Picking a crystal by its longitudinal speed of sound from crystals of four elements

Task: among 13 crystals of four elements, find one with a longitudinal speed of sound of 4.305 km/s ± 0.200 km/s. Each candidate is calculated separately with PET-OMAD-S+D3(BJ) in UPET 0.3.1.

Table: volume per atom of each candidate, from earlier calculations.

\begin{tabular}{lr}
\hline
candidate & volume per atom (Å³) \\
\hline
ZnSiAsP (P-4) & 19.41 \\
AlGaInAs3 (Imm2) & 23.78 \\
YScAlN3 (P3m1) & 10.94 \\
LiAlSi2N4 (I-4) & 9.47 \\
Zn6Te2Se3S (C2) & 22.77 \\
YScGaN3 (P3m1) & 11.30 \\
Sc2Ga3InN6 (P-3m1) & 10.28 \\
Cs4Pb4BrCl11 (Pm) & 30.87 \\
YAl2In2N5 (Cm) & 13.38 \\
Sc2AlGa2N5 (R3m) & 9.66 \\
Sc4AlInN6 (C2/m) & 10.67 \\
Y2ScAlN4 (Cm) & 11.95 \\
In6SbAs4P (Pm) & 27.82 \\
\hline
\end{tabular}

Earlier results for crystals of four elements show that those with a larger volume per atom mostly have a lower longitudinal speed of sound. This guides the choice of candidates.

The first candidate is LiAlSi2N4, with a longitudinal speed of sound of 10.397 km/s. Above the target. Next is Cs4Pb4BrCl11, whose volume per atom is larger at 30.87 Å³, with a result of 2.589 km/s. A straight line through the last two results gives a target volume per atom of about 26.17 Å³. In6SbAs4P, at 27.82 Å³, is the closest one left and yields 3.959 km/s. Below the target. Next is Zn6Te2Se3S, whose volume per atom is smaller at 22.77 Å³, with a result of 4.232 km/s. The crystal fits the target 4.305 km/s. The search is finished.